Finding the biaxial strain in the (001) plane at which GaInO3 (C2/m) reaches a target mean nearest-neighbour distance

Calculations with PBEsol in VASP are used to find the biaxial strain in the (001) plane at which the mean nearest-neighbour distance of GaInO3 (C2/m) equals 1.898 Å to within 0.001 Å. Within this work, runs are possible at -1.6, -0.8, 0, +0.8 and +1.6 % and at no other settings.

At 0 %, the first run yields 1.903 Å. It is known that stretching a crystal usually moves its atoms apart. With the present value too high, the next run therefore uses −1.6 %, which yields 1.898 Å. With this value inside the tolerance, the search is complete after two runs.